Finding the pressure that gives NbAu2 (P6/mmm) a desired density

Suppose we need the density of NbAu2 (P6/mmm) to be 16.54 g/cm³, within 0.04 g/cm³. Calculations with MS-PBEl in VASP tell us which pressure achieves this. Calculations are available only at the following settings: 0, 4, 8 and 12 GPa.

A first calculation at 0 GPa yields 15.98 g/cm³.

With the result too low, we can rely on a simple physical fact: pressure raises the density. The setting that this suggests next is 4 GPa, and it gives 16.28 g/cm³.

Drawing a straight line through the two most recent results, the target lies at roughly 7.5 GPa. At the nearest setting, 8 GPa, the result is 16.56 g/cm³.

With that, the target is met within the tolerance, and the search ends.